Question: at what biaxial strain in the (11-20) plane does the minimum direct gap of MgZnSn2O6 (R3) reach 3.54 eV, within 0.01 eV? I answered this with HSE06@PBE calculations in GPAW. The structures had been relaxed with PBE beforehand. The setting can only take the values 0, +1, +2 and +3 %.

At 0 % the result is 3.63 eV. Too high at the extreme setting means the remaining settings are all on one side. The next run uses +2 % and returns 3.44 eV. The last two runs, joined by a straight line, reach the target at roughly +0.9 %. At +1 %, the nearest possible setting, the result is 3.54 eV. That meets the target: +1 % gives 3.54 eV, after three runs.

All runs described above, in the order they were made:

```
strain (%)	minimum direct gap (eV)
0	3.63
2	3.44
1	3.54
```